Selection by net spin moment per atom among films that contain platinum

Target for this search: a net spin moment per atom of 1.0 μB, within 0.1 μB, among 10 films that contain platinum. The candidates are calculated one by one with PBE in Quantum ESPRESSO.

Earlier calculations provide the mean nearest-neighbour distance for every candidate, as given in the following table.

| candidate | crystal structure | film | mean nearest-neighbour distance (Å) |
|---|---|---|---|
| NiPt3(111) | Cu3Au type | 9.0 Å | 2.70 |
| Ni2Pt3(001) | – | 10 Å, Ni at the surface | 2.60 |
| Fe2NiPt(110) | Pmmm | 4.3 Å | 2.46 |
| NiPt2Mo(100) | – | 9 Å, Ni at the surface | 2.61 |
| CoNi3PdPt(100) | – | 13 Å, Pd at the surface | 2.52 |
| Ni2Pt(010) | P2_1/m | 6.7 Å | 2.47 |
| Ni2Cu5Pt7(11-20) | – | 10 Å, Ni at the surface | 2.58 |
| Co2Cu5Pt7(11-20) | – | 10 Å, Co at the surface | 2.59 |
| V3Ni2Pt4(001) | – | 13 Å, Ni at the surface | 2.61 |
| CoNiPt(010) | Imm2 | 7.3 Å | 2.51 |

In earlier work on films that contain platinum, crystals with a larger mean nearest-neighbour distance have mostly shown a smaller net spin moment per atom. The next candidate is chosen with this in mind. The search began with V3Ni2Pt4(001). Its net spin moment per atom came out as 0.2 μB. Too low. Following the rule of thumb, CoNiPt(010) was chosen next for its smaller mean nearest-neighbour distance of 2.51 Å, and it gave 1.0 μB. The result matches the target of 1.0 μB, so this is the crystal that was looked for. The search took two runs.